Selecting from crystals of four elements by elastic constant C12

Our task is to find, among 11 crystals of four elements, a crystal whose elastic constant C12 is 64.0 GPa, within 2.0 GPa. Each candidate is calculated in turn with PET-OMat-S, using UPET 0.3.1. Earlier calculations have already provided the volume per atom for all candidates. They are collected in the following table.

| candidate | structure | volume per atom (Å³) |
|---|---|---|
| CoCuTeSe | R3m | 17.762 |
| Ba2CeWS6 | P4/mmm | 26.128 |
| MgCd3Co2O6 | P31m | 14.559 |
| Y2MgSiS6 | P-6m2 | 23.046 |
| NiPdTeSe | P3m1 | 18.711 |
| Be3Cd2TeS4 | R3m | 20.064 |
| CdNi4HgO8 | I-4m2 | 11.669 |
| Li4CuAgBi2 | R3m | 18.728 |
| CeNi2SiGe | I4mm | 16.072 |
| GaTlSeS | P4/mmm | 23.591 |
| Li2BeSnS4 | I-4 | 20.039 |

A useful guide comes from earlier results for crystals of four elements. Those with a larger volume per atom mostly have a lower elastic constant C12, so we pick candidates with this in mind.

First we calculate NiPdTeSe and find 88.7 GPa. Too high, then, and so the next candidate should have a larger volume per atom. We take GaTlSeS (23.591 Å³) and find 50.5 GPa. By a straight-line estimate, we want a volume per atom of about 21.866 Å³. The remaining candidate closest to this is Y2MgSiS6, at 23.046 Å³, and it gives 63.2 GPa. That is close enough to the target of 64.0 GPa, so this crystal is our answer.